## Identifying a crystal with the required minimum optical phonon frequency from among crystals of space group R3m

This memo sets out a search among 12 crystals of space group R3m for a minimum optical phonon frequency of 64.86 cm⁻¹ within 6.00 cm⁻¹, calculating one candidate at a time with r2SCAN in VASP.

Values of mean nearest-neighbour distance from earlier calculations are available for all candidates and are given here.

| candidate | mean nearest-neighbour distance (Å) |
|---|---|
| KNbO3 | 2.067 |
| In2AsP | 2.581 |
| InSiP | 2.422 |
| Si6GeSn | 2.406 |
| GaSiP | 2.325 |
| AlSiP | 2.335 |
| TlSiP | 2.441 |
| InAlN2 | 1.949 |
| AlInAsP | 2.464 |
| GaBN2 | 1.651 |
| Cd2TeS | 2.625 |
| CsBrO3 | 1.982 |

Earlier results for crystals of space group R3m show that those with a larger mean nearest-neighbour distance mostly have a lower minimum optical phonon frequency. This guides the choice of candidates. The first calculation, for GaBN2, yields 271.35 cm⁻¹. The value exceeds the target. We therefore moved to AlInAsP, whose mean nearest-neighbour distance is larger at 2.464 Å, and obtained 65.07 cm⁻¹. This crystal meets the requirement, and no further candidates need checking.